In this protocol the pressure is varied until the density of TiReS4 (P-6m2), calculated with rev-vdW-DF2 in VASP 6.6.1, matches 5.88 g/cm³ within 0.03 g/cm³. Runs are available at 0, 2, 4 and 6 GPa and at no other setting.

At 0 GPa, the starting point of the search, the result is 5.67 g/cm³.

As the current result is too low and pressure raises the density, the search continues on the side this indicates, with 4 GPa. That run gives 6.07 g/cm³.

A straight line through the last two runs reaches the target at about 2.1 GPa. The nearest available setting is 2 GPa, and there the calculation gives 5.89 g/cm³.

That is close enough to the target, so the search stops at this point, having taken three runs.